Problem: find a crystal among 11 films that contain barium with an ionisation energy of 1.5 eV, within 0.2 eV. Method: calculate the ionisation energy with PBEsol in Quantum ESPRESSO 7.5, candidate by candidate. The band gap of the candidates, from earlier calculations, is as follows.

| candidate | crystal structure | film | band gap (eV) |
|---|---|---|---|
| BaCa2F6(10-10) | P-3m1 | 10.5 Å | 5.7 |
| BaSr2O3(10-10) | P-3m1 | 6.4 Å | 0.4 |
| Ba2PbAs2(100) | Cmc2_1 | 4.5 Å | 1.1 |
| BaSnS2(010) | P2_1/c | 12.0 Å | 1.7 |
| BaWO4(001) | I4_1/a | 9.4 Å | 4.6 |
| Ba2SnO4(001) | I4/mmm | 19.9 Å | 2.5 |
| BaH2(010) | Pnma | 8.2 Å | 2.5 |
| Ba2LaTaO6(010) | C2/m | 6.1 Å | 2.3 |
| BaHfTe3(100) | Pnma | 12.0 Å | 0.6 |
| BaSr4O5(010) | Immm | 5.2 Å | 2.2 |
| BaPbH2Cl2(100) | – | 9 Å, Pb at the surface | 2.1 |

Among films that contain barium, a larger band gap mostly goes with a higher ionisation energy, according to earlier results. We use this to choose the next candidate.

Our first choice is BaPbH2Cl2(100), and its ionisation energy is 5.0 eV. To bring the value down, we pick a crystal whose band gap is smaller: BaSr2O3(10-10), at 0.4 eV. The result is 1.5 eV. This is the crystal we were looking for, so the search ends here.